For In2SeS (P6_3mc), we look for the pressure at which the minimum direct gap comes to 1.340 eV, allowing 0.010 eV either way. We use HSE06@PBE in GPAW for each calculation. Before these calculations, the crystal structures had been relaxed with a different method, PBE+D3(BJ). We can only run the calculations at the following settings: 0, 1, 2 and 4 GPa. Values in between are not available.

The first run, at 0 GPa, gives 1.222 eV. Here is what we know so far: the first run used the end of the range, and its value is too low. The remaining settings all lie on one side of it. Trying 2 GPa next, we get 1.338 eV. This result is within the tolerance, and we are done after two runs.